## Selecting among crystals that contain gallium by transverse speed of sound

The aim is a crystal among 12 crystals that contain gallium whose transverse speed of sound is 3.132 km/s, within 0.070 km/s. The transverse speed of sound is obtained with SevenNet-0 in SevenNet for one candidate after another.

Earlier calculations give the volume per atom for every candidate, as listed below.

\begin{tabular}{lrr}
\hline
candidate & structure & volume per atom (Å³) \\
\hline
AlGa4P5 & Cm & 20.88 \\
LuGaO3 & R-3 & 11.81 \\
Al3GaSbAs2P & Pm & 24.10 \\
Li3AlGa2S5O & Cm & 15.87 \\
AlGa3InN5 & Imm2 & 12.28 \\
Cs2Ga2SO3 & R-3m & 22.65 \\
AlGaPN & Pmm2 & 15.72 \\
Ga3InSb4 & Pm-3m & 25.68 \\
YAl4Ga2InO12 & R3 & 10.40 \\
ScHfGa4 & Pmmm & 17.72 \\
AlGa2Cu3O6 & C2/m & 10.97 \\
Ga3In3SbAs5 & Pm & 27.69 \\
\hline
\end{tabular}

The choice among crystals that contain gallium is guided by earlier results. Within crystals that contain gallium, a larger volume per atom mostly comes with a lower transverse speed of sound.

1. First, Al3GaSbAs2P is calculated: 2.650 km/s.
2. Since the value is below the target, AlGa4P5 is chosen for its smaller volume per atom of 20.88 Å³. Its result is 2.777 km/s.
3. A straight line through the last two results puts the target at a volume per atom of about 11.88 Å³. LuGaO3 comes nearest among those left, at 11.81 Å³, and gives 2.769 km/s.
4. Against expectation, LuGaO3 gives a value further from the target. The volume per atom is not the whole story, and further candidates follow. Since the value is below the target, YAl4Ga2InO12 is chosen for its smaller volume per atom of 10.40 Å³. Its result is 3.500 km/s.
5. The last two results, joined by a straight line, point to a volume per atom of about 11.11 Å³. AlGa2Cu3O6, at 10.97 Å³, is the closest left and gives 3.063 km/s.

The search ends with this crystal, which meets the target of 3.132 km/s after five runs.